The question here is which of 12 crystals of space group I-4m2 has a band gap of 0.872 eV, within 0.200 eV. The band gap was calculated with HSE06 in VASP 6.6.1, for one candidate at a time. All structures were taken from an earlier relaxation with PBEsol. The table below lists the mean atomic mass of each candidate, which is already known.

```
candidate,mean atomic mass (u)
Si4GeSn,51
AlIn2As2P,73
Hf2TiSiO8,47
Ga4InN5,46
ZrSnO4,46
CsRbSnI6,122
AlSb,74
Cu2AgCl3,57
Al2GaSb2As,74
Ga3Sb2As,88
LiCr4BiO8,39
Al2BAs3,48
```

For crystals of space group I-4m2, earlier results indicate that the band gap is mostly smaller where the mean atomic mass is higher. The choice of candidates follows this trend.

1. The search begins with CsRbSnI6. Its band gap is 0.654 eV.
2. Since the result is too low, we moved to a lower mean atomic mass and calculated Ga3Sb2As (88 u), obtaining 0.780 eV.

This crystal is the one we were looking for, and the search ends here.